The question for AlP (zinc blende) is at which pressure its lattice parameter a reaches 5.4075 Å, within 0.0010 Å. I am answering it with LDA calculations in ABINIT. I can only run calculations at the following settings: 0, 0.5, 1 and 1.5 GPa.

My first calculation was at 0 GPa. The result is 5.4265 Å.

The value so far was too high. Since pressure usually shortens the lattice parameters, I moved to 1 GPa, on the side this points to, and obtained 5.4069 Å.

This is within the tolerance, so I stopped the search after two runs.